Calculations with PBEsol in VASP are made, one candidate after another, to find which of 14 crystals of space group Cm reaches an effective hole mass of 2.18 mₑ within 0.08 mₑ. The table below gives, for each candidate, the band gap obtained in earlier calculations.

\begin{tabular}{lr}
\hline
candidate & band gap (eV) \\
\hline
ZnCd3Se4 & 0.59 \\
Mg4ZnCdTe6 & 1.75 \\
Zn6Se5S & 1.34 \\
Al7Ga2As6P3 & 1.29 \\
Mg6Cd2SeS7 & 2.23 \\
ScAl6InN8 & 2.53 \\
Mg6ZnCdO8 & 2.07 \\
Sc2HfSiO7 & 4.55 \\
B4SbAsP2 & 0.48 \\
MgPb3Se2S2 & 0.50 \\
ScAl2B5P8 & 0.30 \\
Zn2Be2Te3S & 1.27 \\
Si2GeSn3N8 & 1.13 \\
Al3In2Sb2As3 & 0.58 \\
\hline
\end{tabular}

For crystals of space group Cm, previous results indicate that the effective hole mass is mostly larger where the band gap is larger. The choice of the next candidate is based on this trend.

1. The first calculation concerns B4SbAsP2, and the result is 0.26 mₑ.
2. The value lies below the target. The search therefore turns to ScAl6InN8, whose band gap of 2.53 eV is larger, and obtains 2.23 mₑ.

Since this result is within the tolerance, the crystal in question is the one looked for.